Finding the pressure that gives Al2Ni2CuPt (P-4m2) a set density

We want the pressure at which the density of Al2Ni2CuPt (P-4m2) reaches 8.3 g/cm³, within 0.1 g/cm³. r2SCAN calculations in VASP answer this. We restrict the search to the settings we can compute, which are 0, 5, 10 and 20 GPa.

Run one uses 0 GPa and yields 7.9 g/cm³. Physics points the way here: pressure raises the density. With the value too low, we pick 10 GPa. The result is 8.4 g/cm³. The result is within the tolerance, so no further run is needed. To hit 8.3 g/cm³ exactly, the setting would be about 8.00 GPa, by interpolation between the runs.